# Search for the biaxial strain in the (10-10) plane that gives InCuSe2 (R3m) the wanted mean nearest-neighbour distance

Using MACE with MACE-MPA-0, a series of runs for InCuSe2 (R3m) was made to locate the biaxial strain in the (10-10) plane that gives a mean nearest-neighbour distance of 2.500 Å to within 0.001 Å. Runs are restricted to -2.25, -1.5, -0.75 and 0 %.

A value of 2.484 Å is obtained in the first run, at −1.5 %. It is known that stretching a crystal usually moves its atoms apart. With the current value too low, −0.75 % is chosen next and yields 2.492 Å.

A straight line through the last two runs reaches the target at about 0.00 %. The nearest available setting is 0 %, which gives 2.500 Å. That is close enough to 2.500 Å, and the search concludes after three runs.